Among 8 crystals of three elements, one with an effective electron mass of 0.541 mₑ (tolerance 0.030 mₑ) is sought. The effective electron mass is calculated candidate by candidate using PW91 in VASP. The geometries come from an earlier relaxation with r2SCAN.

For reference, the table below lists the minimum direct gap of every candidate from previous calculations.

```
candidate,structure,minimum direct gap (eV)
ZrHf2O6,P-3m1,3.72
AgPO3,Fd-3m,0.80
Hf2TiO6,P-3m1,1.94
Hf2SnO6,P-3m1,3.18
VAgO3,Fd-3m,1.01
Ge3Sn9O16,C222,1.56
TaAgO3,Fd-3m,1.55
BaCu2O2,I4_1/amd,1.43
```

The choice is guided by earlier results for crystals of three elements: in these, the effective electron mass is mostly larger where the minimum direct gap is larger.

AgPO3 is tried first and gives 0.324 mₑ. This is too low, so a crystal with a larger minimum direct gap is tried next: VAgO3, whose minimum direct gap is 1.01 eV. It gives 0.542 mₑ. The search is complete after two runs, as this is the crystal sought.